Among 12 crystals of three elements, the search is for a crystal with a Young's modulus of 170.7 GPa, within 10.0 GPa, and the candidates are taken one by one and calculated with PET-OMAD-S using UPET 0.3.1.

As a starting point, the table below collects the mean nearest-neighbour distance of each candidate, as obtained in earlier calculations.

| candidate | structure | mean nearest-neighbour distance (Å) |
|---|---|---|
| Ta3SiB2 | P-3m1 | 2.3128 |
| GaIn4N5 | Imm2 | 2.0755 |
| MgCdO2 | Pmmn | 2.1466 |
| YSc7N8 | Cmmm | 2.2152 |
| Al3SbAs2 | P3m1 | 2.4914 |
| Li3NbS4 | P-43m | 2.3593 |
| LaSnPb2 | P4/mmm | 3.4238 |
| ScTi2N3 | Immm | 2.1141 |
| MgHgTe2 | P-4m2 | 2.7954 |
| Li8TeS3 | Pm-3m | 2.5133 |
| ZnCd2Te3 | Pm | 2.7070 |
| Ca2SbI | R-3m | 3.1411 |

Earlier results for crystals of three elements show that those with a larger mean nearest-neighbour distance mostly have a lower Young's modulus, and this trend guides the choice of candidates. The search begins with Al3SbAs2, whose Young's modulus comes out as 83.0 GPa. The result is too low, so a candidate with a smaller mean nearest-neighbour distance is needed, and YSc7N8, at 2.2152 Å, gives 370.2 GPa. A linear estimate from the two latest results gives a mean nearest-neighbour distance of about 2.4071 Å for the target, and Li3NbS4, which at 2.3593 Å comes nearest among the remaining crystals, gives 14.9 GPa. Drawing a straight line through the two most recent results places the target near a mean nearest-neighbour distance of 2.2961 Å, so Ta3SiB2, the closest of those left at 2.3128 Å, is calculated next and yields 170.9 GPa. With this result, the crystal in question is identified as the one that was sought, after four runs in total.